# Tuning the strain normal to the plane of BaTiO3 (Amm2) by biaxial strain in the (001) plane

The aim here is a strain normal to the plane of -0.460 % for BaTiO3 (Amm2), accurate to 0.100 %, and the setting to vary is the biaxial strain in the (001) plane. All runs use PET-MAD-S 1.6 in UPET. We should keep in mind that runs can only be made at the following settings: -2.4, -1.2, +1.2 and +2.4 %.

We begin at -1.2 % and obtain 0.558 %. The value so far is too high. Since a crystal that is stretched in a plane usually gets thinner across it, the next setting should lie on the side this indicates, and so we take +2.4 %, which gives -0.930 %.

The straight line through the two most recent results crosses the target close to +1.3 %. So we run at +1.2 %, the nearest setting, and get -0.487 %. That meets the tolerance, and we can stop after three runs.